We have 13 crystals that contain phosphorus. We look for one with a band gap of 3.495 eV, within 0.100 eV. Each candidate is calculated separately with revPBE, using GPAW 26.7.0. Earlier calculations give the mean nearest-neighbour distance of each candidate. They are listed below.

```
candidate,structure,mean nearest-neighbour distance (Å)
Sc2PI3,P4/mmm,2.8606
Ga2AsP,R3m,2.4411
InP,zinc blende,2.5946
BaLaPbPO6,F-43m,2.0646
NbP,WC type,2.5532
Al5Ga3As7P,Cm,2.4749
Al2GaB3P3N3,P31m,1.7887
Sc2PBr3,P4/mmm,2.6935
Ba2LaPO6,Fm-3m,2.0793
Al2GaAsP2,Imm2,2.4172
Li2TaPO6,R3,1.8243
Sc2PCl3,P4/mmm,2.5634
Al3GaP4,P-43m,2.3997
```

Among crystals that contain phosphorus, a larger mean nearest-neighbour distance mostly goes with a smaller band gap. This is known from earlier results, and it guides our choice.

For Al5Ga3As7P, the first candidate, we get 1.175 eV.

The value falls short of the target. Next is Li2TaPO6, with a smaller mean nearest-neighbour distance, namely 1.8243 Å. The calculation gives 3.463 eV.

This matches the target of 3.495 eV, so this crystal is the answer.